You wanted to know which of the 9 crystals that contain silicon has a density of states near the Fermi level of 0.35 states/eV per atom, within 0.01 states/eV per atom. Since the density of states near the Fermi level has to be calculated for one candidate at a time, I ran them one after another with LDA in SIESTA. I should add that the structures used here had already been relaxed with rev-vdW-DF2.

The table below lists the mean atomic mass of each candidate, which was already known.

```
candidate    structure  mean atomic mass (u)
Si2GeC3           P3m1                  27.5
Si3PbC6            R3m                  36.4
Si3Sn2Pb2C3        R3m                  77.2
Si3SnC6            R3m                  27.5
Si3GeC6            R3m                  22.9
TaSi4SnC4          R3m                  46.0
Cr2SiPbO6         P4mm                  43.5
Zr2Si3Sn2C3       P3m1                  54.0
Si4GeC3           P3m1                  27.6
```

Among crystals that contain silicon, a higher mean atomic mass has mostly gone with a higher density of states near the Fermi level in earlier results, which helped decide which candidate to try.

1. For Si3GeC6, the first one I calculated, the result was 0.17 states/eV per atom.
2. That is too low, so next I took a crystal with a higher mean atomic mass: TaSi4SnC4, whose mean atomic mass is 46.0 u. It gave 0.35 states/eV per atom.

That makes this crystal the one being looked for, and the search stops here.